Selection by maximum zone-centre phonon frequency without LO shift within crystals that contain tin

Among 13 crystals that contain tin, a crystal is sought whose maximum zone-centre phonon frequency without LO shift lies within 30.0 cm⁻¹ of 702.4 cm⁻¹. The maximum zone-centre phonon frequency without LO shift is obtained candidate by candidate from PET-OMat-S+D3(BJ) calculations in UPET 0.3.1. Earlier calculations give the following values of the volume per atom for the candidates.

| candidate | structure | volume per atom (Å³) |
|---|---|---|
| Si7SnC8 | Cm | 10.916 |
| GeSnSeS3 | P3m1 | 21.968 |
| HgSnS3 | R-3 | 22.645 |
| GeSnAs2 | R3m | 29.482 |
| SnO2 | P4_2/mnm | 12.420 |
| Si7SnC8 | R3m | 10.923 |
| GeSnBi4Te8 | Cm | 32.500 |
| Pt2Sn2SeS7 | Cm | 20.879 |
| CdCu2SnTe4 | I-42m | 29.639 |
| HfSnSe2S2 | P2/m | 23.740 |
| SnSeS | P6_3mc | 24.212 |
| SnO2 | P4_2/nmc | 11.658 |
| MgCdSn2As4 | I-4 | 27.877 |

For crystals that contain tin, a larger volume per atom has mostly been accompanied by a lower maximum zone-centre phonon frequency without LO shift in earlier results. This relation is used to direct the search. The search started from GeSnSeS3, for which the calculated maximum zone-centre phonon frequency without LO shift is 369.8 cm⁻¹. Because the result is too low, a candidate with a smaller volume per atom followed, namely SnO2 (P4_2/mnm) with 12.420 Å³. The calculated value is 723.1 cm⁻¹. The result matches the target of 702.4 cm⁻¹, so this is the crystal that was looked for.